Searching crystals that contain zinc for a target band gap

The task is to pick out, from 11 crystals that contain zinc, one with a band gap of 2.175 eV within 0.100 eV. The candidates are calculated singly with LDA in SIESTA. All geometries come from an earlier relaxation with PBEsol.

For guidance we have the mean atomic mass of all candidates, as follows:

```
candidate              mean atomic mass (u)
Mg4ZnO5 (Immm)                           24
Zn3Hg2Te5 (I-4m2)                       124
ZnCd2HgS4 (Cm)                           77
ZnSiN2 (R-3m)                            30
Mn2ZnS3 (Immm)                           45
Zn2GeSnO6 (R3)                           42
Zn2SiO4 (I-42d)                          32
ZnSiN2 (R3m)                             30
Zn5CdO6 (Cm)                             45
Mg6Zn2Te7Se (Imm2)                       78
ZnCdSiO4 (I2_12_12_1)                    39
```

Earlier results for crystals that contain zinc show that those with a higher mean atomic mass mostly have a smaller band gap. We use this to guide the choice.

Starting with Zn5CdO6, we get a band gap of 0.573 eV. The result is below the target, so the next pick has a lower mean atomic mass. That is Mg4ZnO5, with 24 u, and it gives 3.344 eV. Going by a linear estimate from the last two results, the target lies at a mean atomic mass of about 33 u. The best match left is Zn2SiO4 at 32 u, giving 2.883 eV. To bring the value down to the target, we chose a crystal with a higher mean atomic mass, namely Zn2GeSnO6 at 42 u. The result is 1.821 eV. The straight line through the last two results reaches the target at a mean atomic mass of about 39 u, so ZnCdSiO4, with 39 u, is next. It comes out at 2.166 eV. The target of 2.175 eV is met by ZnCdSiO4, at 2.166 eV, and we stop there after five runs.